Target: an electron affinity of 3.78 eV, within 0.07 eV, among 10 single layers. Candidates are run one by one with HSE06+D3(BJ) in VASP 6.6.1. Before these calculations, each structure was relaxed with PBEsol. Known band gap of the candidates, from earlier calculations, is listed below.

<table>
<tr><th>candidate</th><th>band gap (eV)</th></tr>
<tr><td>PbBi2Se4</td><td>1.315</td></tr>
<tr><td>BiPN2F2</td><td>3.713</td></tr>
<tr><td>BiSbN2F2</td><td>2.877</td></tr>
<tr><td>Bi2Se3</td><td>1.488</td></tr>
<tr><td>Al2SeS</td><td>2.826</td></tr>
<tr><td>Bi2Sb4Se9</td><td>1.074</td></tr>
<tr><td>Bi3SbTe6</td><td>1.300</td></tr>
<tr><td>Bi5SbSe9</td><td>1.325</td></tr>
<tr><td>SrBi2Se4</td><td>1.841</td></tr>
<tr><td>BiAsN2F2</td><td>3.504</td></tr>
</table>

Among single layers, a larger band gap has mostly gone with a smaller electron affinity in earlier results, and the choice follows this.

1. The search starts with PbBi2Se4, which gives 4.89 eV.
2. That is too high, so a crystal with a larger band gap is next: Al2SeS, at 2.826 eV. It gives 3.80 eV.

This crystal is the one looked for, found after two runs.